For Pt3Ge2 (Cmcm), the volume per atom depends on the share of Ge replaced by Si. The aim is to find the setting that gives 16.43 Å³ within a tolerance of 0.08 Å³, and PET-OMat-S calculations in UPET are used for this. The settings at which a calculation may be performed are restricted to 0, 25, 50, 75 and 100 %.

A first run is made at 75 %, and a value of 15.57 Å³ is obtained. The value falls short of the target, but one run does not show which way to go. A further run at 50 % is made, and 15.93 Å³ is obtained. The linear estimate from the last two runs is about 15 %. Since 25 % is the nearest available setting, it is chosen, and it gives 16.20 Å³. From a linear estimate based on the last two results, the target should be reached near 4 %. The run is therefore made at 0 %, the closest setting available, and 16.59 Å³ is obtained. The target 16.43 Å³ lies between the results for the neighbouring settings 0 % and 25 %, but neither result falls within the tolerance. The closest is obtained with 0 %, namely 16.59 Å³. A straight line between the two results reaches the target at about 10 %.